## Crystals that contain aluminium screened for a given effective electron mass

Among 12 crystals that contain aluminium, one with an effective electron mass of 0.544 mₑ ± 0.020 mₑ is to be found. r2SCAN calculations in VASP are made for one candidate at a time. For reference, band gap is listed below for all candidates, taken from calculations made earlier.

| candidate | band gap (eV) |
|---|---|
| Al3In5N8 (C2/m) | 1.67 |
| AlIn5As3P3 (Cm) | 0.76 |
| AlGa2In2As3P2 (Cm) | 1.05 |
| AlGa4Sb2As3 (Cm) | 0.68 |
| SrAl2B2O7 (R32) | 5.25 |
| Al6Sb3As2P (P3m1) | 0.78 |
| Al5SbAs5P (Cm) | 0.37 |
| ScAlO3 (R3c) | 5.23 |
| Al2GaN3 (Immm) | 3.40 |
| Ba4Y2ScAlSe10 (Cm) | 1.94 |
| La2YAl3O9 (Cmmm) | 3.78 |
| AlIn3As2P2 (Cmm2) | 1.12 |

The candidates were chosen with the help of a trend seen in earlier results for crystals that contain aluminium: where the band gap is larger, the effective electron mass is mostly larger as well. The search is started with Al2GaN3. Its effective electron mass is found to be 0.392 mₑ. Since the value is too low, a larger band gap is looked for. La2YAl3O9 (3.78 eV) is chosen and gives 0.528 mₑ. Since the result lies within the tolerance of the target, the search among the crystals is ended here, after two runs.